The target is a mean nearest-neighbour distance of 3.73 Å for Ca (fcc), within 0.02 Å. The setting to vary is the pressure. Each run uses PBEsol in VASP 6.6.1. The search is limited to the settings 0, 1.5, 3 and 6 GPa.

The first run is at 0 GPa. It gives 3.86 Å. The value so far is too high. We know that pressure usually brings the atoms closer together. The next setting is therefore 1.5 GPa. It gives 3.76 Å. The step helped, but not enough. We continue to 3 GPa. This gives 3.68 Å. The settings 1.5 GPa and 3 GPa are neighbours. The target 3.73 Å lies between their results. Neither result is within the tolerance. The closest is 1.5 GPa, with 3.76 Å. A straight line between the two results reaches the target at about 2.1 GPa.